The question is at which biaxial strain in the (0001) plane the strain normal to the plane of LaNdBi2 (R-3m) reaches -3.66 %, within 0.40 %. Calculations with PET-OMat-S in UPET are used to answer it. The accessible settings are limited to -3, -1.5, +1.5 and +3 %.

The initial run is made at -3 % and gives 3.53 %. Because a crystal that is stretched in a plane usually gets thinner across it, the search can respond to a value that is too high in a definite way. It continues with +1.5 %. That run gives -1.80 %.

A straight line through the last two runs reaches the target at about +3.1 %. The nearest available setting is +3 %, which gives -3.55 %. The target of -3.66 % is thus met within the tolerance. The search ends after three runs.